Locating the biaxial strain in the (111) plane at which Ir (fcc) reached the desired Fermi velocity

In this section, the biaxial strain in the (111) plane was sought at which the Fermi velocity of Ir (fcc) reached 7.455 ×10⁵ m/s to within 0.020 ×10⁵ m/s. The runs were made with LDA in Elk. All structures used here had first been relaxed with PBE. Calculations could be performed at -0.75, 0, +0.75 and +1.5 %, and at these settings alone.

Starting at 0 %, the calculation gave 7.754 ×10⁵ m/s. The value was too high. Since one run alone did not indicate the direction, a second one followed at +0.75 %, giving 7.619 ×10⁵ m/s. A linear estimate from the last two runs placed the target near +1.66 %. The run was made at the nearest available setting, +1.5 %, and gave 7.467 ×10⁵ m/s. With this value inside the tolerance, the search was complete after three runs.